Strain along [010] under uniaxial stress and the mean nearest-neighbour distance of TiWO5 (Pmm2): locating a target value

We want the mean nearest-neighbour distance of TiWO5 (Pmm2) to be 1.8313 Å, within 0.0010 Å. The question is which strain along [010] under uniaxial stress gives this. Calculations with PET-OMAD-S in UPET 0.3.1 answer it. A calculation is possible at -1.6, -0.8, 0, +0.8 and +1.6 %, but at no other setting.

At 0 %, the first calculation gives 1.8267 Å. The value so far is too low. We know that stretching a crystal usually moves its atoms apart. So the next setting is +0.8 %, on the side this points to. It gives 1.8312 Å. This meets the target of 1.8313 Å within the tolerance. The search took two runs.